Search among crystals of space group I-42m for a target transverse speed of sound

Aim of this series: pick out, from 11 crystals of space group I-42m, a crystal with a transverse speed of sound of 2.99 km/s within 0.10 km/s, calculating one candidate at a time with PBEsol in VASP.

The mean atomic mass of each candidate was already known:

| candidate | mean atomic mass (u) |
|---|---|
| Cd4TeSeS2 | 90.0 |
| Al4Sb2AsP | 57.2 |
| BeAg2GeS4 | 53.2 |
| Be2AlCuS4 | 29.6 |
| Al4CN2O | 20.5 |
| AlGa2InP4 | 50.6 |
| Be2GaCuS4 | 34.9 |
| BaLi2GeSe4 | 67.5 |
| Al2GaBN4 | 23.8 |
| In4GeSb2Te | 112.9 |
| Be2InCuS4 | 40.6 |

The next candidate was chosen using earlier results for crystals of space group I-42m, in which a higher mean atomic mass mostly came with a lower transverse speed of sound.

1. The search began with Cd4TeSeS2. Result: 1.70 km/s.
2. Too low, so a crystal with a lower mean atomic mass was taken next: BaLi2GeSe4 (mean atomic mass 67.5 u). It gave 2.04 km/s.
3. To bring the value up toward the target, a lower mean atomic mass was tried: AlGa2InP4, at 50.6 u, which gave 3.38 km/s.
4. A straight line through the last two results put the target at a mean atomic mass of about 55.5 u. Of those left, Al4Sb2AsP came nearest (57.2 u) and gave 3.02 km/s.

The value fell within the tolerance, so the search ended with this crystal.